Using PBEsol in VASP, we search for the pressure at which the lattice parameter a of Mg3CdO4 (Pm-3m) equals 4.3433 Å within 0.0030 Å. The available runs cover 0, 1.5, 3, 4.5 and 6 GPa, and no other settings.

We start at 0 GPa and get 4.3955 Å. At this point the result is too high, and pressure usually shortens the lattice parameters. The search therefore continues with 1.5 GPa, which yields 4.3816 Å.

The linear estimate from the last two runs is about 5.6 GPa. Of the available settings, 6 GPa is nearest. It gives 4.3432 Å. The result is within the tolerance, and the search is finished after three runs.